Task: find, among 11 crystals that contain lanthanum, a crystal whose formation energy is -0.55 eV/atom (tolerance 0.10 eV/atom). Method: PBEsol, program: unnamed code, one candidate per run.

Previous calculations provide the volume per atom of all candidates. They are collected in the following table.

| candidate | volume per atom (Å³) |
|---|---|
| Ba2LaRuO6 (R-3) | 15.3 |
| LaOF (R-3m) | 15.6 |
| LaSbO4 (Pbcn) | 15.0 |
| ThLa2Cd3Ir3 (Amm2) | 22.1 |
| La2InNi2 (P4/mbm) | 21.6 |
| La3LuAl4O12 (Im-3m) | 10.5 |
| La5Pb3Br (P6_3/mcm) | 31.0 |
| LaScO3 (Pnma) | 13.1 |
| LaTaO4 (I-4m2) | 16.0 |
| Th2LaCd3Ir3 (Amm2) | 21.9 |
| LaSc2S4Cl (P4/mmm) | 27.8 |

For crystals that contain lanthanum, earlier results indicate that the formation energy is mostly higher where the volume per atom is larger. The choice of candidates follows this trend.

1. First candidate: La3LuAl4O12, with -3.34 eV/atom.
2. Too low. Next is a crystal with a larger volume per atom, namely Th2LaCd3Ir3 (21.9 Å³), which gives -0.55 eV/atom.

This crystal meets the target -0.55 eV/atom within the tolerance, so it is the one sought. The search ends after two runs.